Screening crystals that contain iron for a chosen mean nearest-neighbour distance

Runs with SevenNet-l3i5 in SevenNet 0.13.0 are used to find a crystal with a mean nearest-neighbour distance of 2.3055 Å, within 0.0200 Å. There are 10 crystals that contain iron to choose from, and they are calculated one at a time.

Each candidate appears below with its known mean atomic mass.

<table>
<tr><th>candidate</th><th>mean atomic mass (u)</th></tr>
<tr><td>TaFeGePbO6 (F-43m)</td><td>61.3</td></tr>
<tr><td>FePtAs (P-62m)</td><td>108.6</td></tr>
<tr><td>Be5Al4Fe2 (C2/m)</td><td>24.1</td></tr>
<tr><td>FeCo2Ni (I4/mmm)</td><td>58.1</td></tr>
<tr><td>La2FeCoO6 (P4/mmm)</td><td>48.9</td></tr>
<tr><td>AlFe2B2 (Cmmm)</td><td>32.1</td></tr>
<tr><td>Fe4Co3 (R3)</td><td>57.2</td></tr>
<tr><td>Fe2Ni (I4/mmm)</td><td>56.8</td></tr>
<tr><td>Fe3Si (Fm-3m)</td><td>48.9</td></tr>
<tr><td>ZnFe3C (Pm-3m)</td><td>49.0</td></tr>
</table>

Within crystals that contain iron, the mean nearest-neighbour distance is mostly larger where the mean atomic mass is higher. This rule from earlier results directs the search. The search starts with Fe2Ni. The result is 2.5126 Å. This is above the target. The next crystal is Be5Al4Fe2, whose mean atomic mass of 24.1 u is lower. It gives 2.3037 Å. This value is close enough to the target. No further crystal is checked.